**Density of HfAl3 (I4/mmm) as a function of biaxial strain in the (110) plane**

Which biaxial strain in the (110) plane brings the density of HfAl3 (I4/mmm) to 5.97 g/cm³? We accept results within 0.02 g/cm³. Each run is done with SIESTA at the PBE level. Runs can be done at 0, +1, +2 and +3 % and nowhere else. Any answer has to come from one of these settings.

Starting point: 0 %. This gives 6.27 g/cm³. The last result is too high. The relevant physics is that stretching a crystal usually lowers its density. +2 % lies on the side this suggests. Its result is 6.06 g/cm³. A linear estimate from the last two points puts the target near +2.9 %. We run +3 %, the closest setting. It gives 5.96 g/cm³. This matches 5.97 g/cm³ within the tolerance. No further runs are needed.